Among 11 crystals that contain strontium, a crystal with a formation energy of -1.59 eV/atom, within 0.09 eV/atom, is sought. Candidates are calculated one after the other with r2SCAN in VASP 6.6.1.

Values of mean nearest-neighbour distance from earlier calculations are given below for each candidate.

```
candidate	structure	mean nearest-neighbour distance (Å)
RbSr3AsSe2	P4/mmm	3.101
Sr2PbO4	I4/mmm	2.197
SrAl2SnO6	I-42m	1.981
SrPbO3	Imma	2.235
SrCa2AsBr3	P4/mmm	3.008
SrGe2O5	P-1	1.867
SrCrInO4	I4mm	2.024
SrHfO3	I4/mcm	2.178
SrPb3O4	Pm-3m	2.602
SrPd	Cmcm	2.982
SrCaHf2O6	Amm2	2.146
```

The selection is guided by a trend seen in earlier results for crystals that contain strontium: where the mean nearest-neighbour distance is larger, the formation energy is mostly higher as well. A first calculation was made for SrHfO3, giving -3.75 eV/atom. To bring the result up, a candidate with a larger mean nearest-neighbour distance is needed. The next calculation is for RbSr3AsSe2, with a mean nearest-neighbour distance of 3.101 Å, and gives -1.52 eV/atom. The result matches the target, -1.59 eV/atom, and this crystal is accepted. The search is completed after two runs.